# TiC (rock salt): adjusting pressure to reach a set density

The density of TiC (rock salt) should come to 4.95 g/cm³, within 0.01 g/cm³. The pressure that achieves this is sought with r2SCAN in GPAW. Runs are possible only at 0, 3, 6 and 9 GPa.

Starting at 0 GPa yields 4.89 g/cm³. So far the result is too low, and pressure raises the density. That points to 6 GPa, which gives 5.00 g/cm³. A straight line through the last two runs reaches the target near 3.3 GPa. The nearest available setting is 3 GPa, which gives 4.95 g/cm³. Close enough to 4.95 g/cm³. The search stops after three runs.